Among 11 crystals of space group Fm-3m, the search looks for an effective electron mass of 0.85 mₑ, allowing 0.02 mₑ. Each candidate is calculated separately with mBJ in VASP. The crystal structures were relaxed beforehand with PBEsol.

Earlier calculations give the band gap of each candidate:

| candidate | band gap (eV) |
|---|---|
| TaAlGe2O6 | 2.89 |
| Ca2MgSO6 | 4.58 |
| Mg2ZrSnO6 | 3.23 |
| Sr2MgSO6 | 3.95 |
| Cs2InAgCl6 | 2.27 |
| LuTaGe2O6 | 2.36 |
| K2PdF6 | 3.98 |
| Ba2MgSO6 | 3.22 |
| NaLi7F8 | 11.86 |
| YTaGe2O6 | 2.20 |
| ZrGe2SnO6 | 2.55 |

Earlier results for crystals of space group Fm-3m show that those with a larger band gap mostly have a larger effective electron mass. This guides the choice of candidates.

The calculation for YTaGe2O6 comes first and yields 0.37 mₑ. The value is too low. The candidate Mg2ZrSnO6 has a larger band gap, 3.23 eV, and its result is 0.41 mₑ. This is too low, so the next candidate has a larger band gap: Ca2MgSO6, with 4.58 eV. It gives 0.55 mₑ. Below target, so the next candidate is NaLi7F8, with a larger band gap of 11.86 eV. It gives 0.84 mₑ. This crystal is the one sought, and the search stops after four runs.